For 8 films that contain germanium, the task is to find one whose ionisation energy equals 7.81 eV within 0.05 eV, by calculating the ionisation energy of single candidates in GPAW with PBEsol+D3. These calculations start from structures relaxed with a different method, PBEsol.

Values of band gap from earlier calculations are given for all candidates in the following table.

```
candidate       crystal structure    film  band gap (eV)
Ge2SiN4(010)               P2_1/m   7.6 Å          1.025
Ge3N4(0001)                P6_3/m   6.2 Å          1.218
Si2GeSnC2(010)                 Cm   6.9 Å          0.236
MgGeAs2(010)               Pna2_1   4.2 Å          1.296
SiGeO4(001)                  P2_1  21.1 Å          2.929
ZnGeN2(010)                Pna2_1   9.6 Å          1.669
SnGeSiC(11-20)               P3m1   7.4 Å          0.269
Na2ZnGeO4(010)             C222_1   7.7 Å          2.400
```

Among films that contain germanium, a larger band gap has mostly been found together with a higher ionisation energy in earlier results, and the search is guided accordingly.

Starting with Ge3N4(0001), a value of 6.13 eV was obtained.

As the last result is too low, SiGeO4(001), with a larger band gap (2.929 eV), was calculated next and gave 7.82 eV.

This crystal reproduces 7.81 eV within the tolerance and is therefore the one that was looked for.